At which share of Nb replaced by Ti does the lattice parameter c of ZrNbN2 (P4/mmm) reach 4.4577 Å, within 0.0060 Å? This is answered with SevenNet-0 calculations in SevenNet. The available settings are limited to 0, 33.3, 66.7 and 100 %.

First run, at 33.3 %: 4.5165 Å. Since the value is too high and a single run gives no direction, the next run is at 100 %. Result: 4.4568 Å. The target is 4.4577 Å, and this result is within tolerance. The search ends after two runs. Exactly 4.4577 Å corresponds, by interpolation, to about 99.0 %.